Using GPAW with rSCAN, maximum atomic spin moment is calculated candidate by candidate to find which of 8 crystals that contain nickel reaches 1.51 μB within 0.04 μB. Previously calculated values of the density of states near the Fermi level for all candidates are collected in the table that follows.

| candidate | structure | DOS within 0.2 eV of the Fermi level (states/eV per atom) |
|---|---|---|
| VNiSi | half-Heusler | 1.2 |
| NiMoSi | half-Heusler | 0.4 |
| NiReGe | half-Heusler | 0.5 |
| Co3Ni | I4/mmm | 0.7 |
| NiO | zinc blende | 0.7 |
| NiO | CsCl type | 1.0 |
| NiReBi | half-Heusler | 0.5 |
| NiRh2Sn | Heusler | 1.2 |

Within crystals that contain nickel, previous results link a higher density of states near the Fermi level mostly to a smaller maximum atomic spin moment. The next candidate is chosen with this in mind.

1. The calculation for Co3Ni comes first and returns 1.99 μB.
2. A higher density of states near the Fermi level is needed, and NiO (CsCl type) (1.0 states/eV per atom) is calculated next, returning 1.53 μB.

The result matches the target of 1.51 μB, so this crystal is the one sought.